### Screening titanium-doped crystals that contain tungsten for a target substitution energy

To find which of 11 titanium-doped crystals that contain tungsten reaches a substitution energy of 0.7 eV within 0.1 eV, candidates are calculated in turn with PBEsol in VASP. For each candidate, the distance to the site's neighbours has been computed before. The following table lists these values.

```
candidate,crystal structure,defect,mean distance to neighbours (Å)
Ta2W2Mo,R3m,"Ti-doped, cell of 35 atoms",2.7757
Ta3WMo3,R3m,"Ti-doped, −2.25% biaxial strain in the (0001) plane, cell of 28 atoms",2.9168
HfW2,cubic Laves,"Ti-doped, cell of 24 atoms",3.1353
WSi2,I4/mmm,"Ti-doped, cell of 27 atoms",2.6087
WMo3N4,P-3m1,"Ti-doped, cell of 32 atoms",2.1797
ZrWCO,R3m,"Ti-doped, cell of 28 atoms",2.1248
WMoN2,P3m1,"Ti-doped, cell of 32 atoms",2.1465
WMo2,I4/mmm,"Ti-doped, cell of 27 atoms",2.7292
TaW2N3,R32,"Ti-doped, +2% biaxial strain in the (0001) plane, cell of 24 atoms",2.1871
ZrWN2,P-6m2,"Ti-doped, cell of 32 atoms",2.0329
W2MoN3,P-6m2,"Ti-doped, cell of 24 atoms",2.1541
```

Previous work on titanium-doped crystals that contain tungsten indicates that a larger distance to the site's neighbours usually accompanies a higher substitution energy. This relation helps decide which candidate to try next.

1. Starting with Ti-doped ZrWN2, we obtain -0.3 eV.
2. The result lies below the target, so the next choice is Ti-doped TaW2N3, with a larger distance to the site's neighbours of 2.1871 Å. This gives -2.0 eV.
3. The calculation for Ti-doped TaW2N3 did not follow the rule of thumb, as its result lies further from the target. The distance to the site's neighbours is thus only a rough guide, and the search proceeds. Since the last result is too low, Ti-doped Ta3WMo3 is chosen next for its larger distance to the site's neighbours of 2.9168 Å. The calculation gives 0.0 eV.
4. The value is below the target. The next candidate therefore has a larger distance to the site's neighbours: Ti-doped HfW2, at 3.1353 Å, gives 0.7 eV.

The result falls within the tolerance, so this crystal is the one sought, found after four runs.